**Finding a crystal with a given elastic constant C13 among crystals of four elements**

The question was which of 10 crystals of four elements came to an elastic constant C13 of 82.72 GPa, within 3.00 GPa. Candidates were calculated one after the other with PBE in VASP.

Values of mean nearest-neighbour distance from earlier calculations, one per candidate:

| candidate | structure | mean nearest-neighbour distance (Å) |
|---|---|---|
| AlGaIn4Sb6 | P3m1 | 2.78 |
| Li2SnTeO6 | R3 | 1.97 |
| BaTiAl2O6 | R-3 | 1.99 |
| NaLiNb2O4 | P-3m1 | 2.17 |
| K2Ca2SbAs | P4mm | 3.18 |
| NaLaSn2O6 | P4/mmm | 2.20 |
| SnPbSeS | R3m | 2.96 |
| ZnCd2HgTe4 | P3m1 | 2.80 |
| CsBa2AsCl2 | P-6m2 | 3.38 |
| Mg3TeSeS | P3m1 | 2.57 |

Among crystals of four elements, a larger mean nearest-neighbour distance had mostly gone with a lower elastic constant C13 in earlier results. The search was steered by this.

First candidate: Mg3TeSeS. Its elastic constant C13 came out as 27.66 GPa.

Since the value was too low, the next candidate needed a smaller mean nearest-neighbour distance. Li2SnTeO6, at 1.97 Å, was run and gave 81.04 GPa.

The value fell within the tolerance, so the search ended with this crystal.